I need the strain along [0001] under uniaxial stress at which ZrNbC2 (R-3m) has a transverse strain of 0.42 %, with a tolerance of 0.04 %. To find it I ran PET-MAD-S 1.6 calculations in UPET at several settings. Runs are available only at -1.5, -0.75, +0.75 and +1.5 %.

A first calculation at +1.5 % yields -0.37 %. Status: the value is too low. From physics, a crystal that is stretched in one direction usually shrinks across it. I therefore ran +0.75 % next, which returned -0.18 %. A linear estimate from the last two points puts the target near -1.62 %. I ran the closest setting, -1.5 %, and got 0.40 %. That meets the target within tolerance. I ended the search after three runs.